## Required pressure for a given volume per atom of BN (P6_3/mmc)

The question is at which pressure the volume per atom of BN (P6_3/mmc) reaches 9.0 Å³, within 0.1 Å³. I answer it with PBE calculations in the unnamed plane-wave code. The settings open to me are 0.3, 0.7, 3, 5, 7.5 and 10 GPa. Nothing in between can be run.

A first calculation at 10 GPa yields 8.0 Å³. Status: the value is too low. From physics, pressure lowers the volume per atom. I therefore ran 5 GPa next, which returned 8.6 Å³. A linear estimate from the last two points puts the target near 1.67 GPa. I ran the closest setting, 0.7 GPa, and got 10.1 Å³. From the last two runs, a linear estimate points to about 3.85 GPa, so I chose 3 GPa as the nearest available setting. It gives 9.0 Å³. This is close enough to the target of 9.0 Å³, and the search ends after four runs.